# Search among crystals of three elements for a target band gap

Of 13 crystals of three elements, one was sought with a band gap of 0.9 eV, within 0.2 eV. The band gap was calculated candidate by candidate, using HSE03 in VASP. The calculations started from structures already relaxed with PBEsol. Before the runs, the mean atomic mass of all candidates was available, as follows.

| candidate | mean atomic mass (u) |
|---|---|
| Cr2CdS4 (spinel) | 49.2 |
| AlB3As4 (P-43m) | 44.9 |
| GaBP2 (P-4m2) | 35.6 |
| TiSnO4 (P6_3mc) | 38.4 |
| KMnF3 (cubic perovskite) | 30.2 |
| DyNbO4 (P2/c) | 53.2 |
| Sc3AlO6 (R3) | 25.8 |
| ZnCd5O6 (P31m) | 60.3 |
| GeSnTe2 (Pm) | 111.6 |
| Zr2SN2 (P6_3/mmc) | 48.5 |
| LiSbS2 (C2/c) | 48.2 |
| Ge3Sn3N8 (Pm) | 49.0 |
| NbInS2 (P-6m2) | 68.0 |

Guide for the choice: in earlier results for crystals of three elements, those with a higher mean atomic mass mostly had a smaller band gap.

A first calculation on AlB3As4 gave a band gap of 1.3 eV.

Too high, so a crystal with a higher mean atomic mass was taken next: Ge3Sn3N8 (mean atomic mass 49.0 u). It gave 1.9 eV.

The result for Ge3Sn3N8 moved away from the target, against the rule of thumb, so the mean atomic mass was not all that counted. The search went on. Result too high. Moved to a higher mean atomic mass with ZnCd5O6 (60.3 u): 1.0 eV.

That matched the target of 0.9 eV within the tolerance, and the search among crystals stopped here.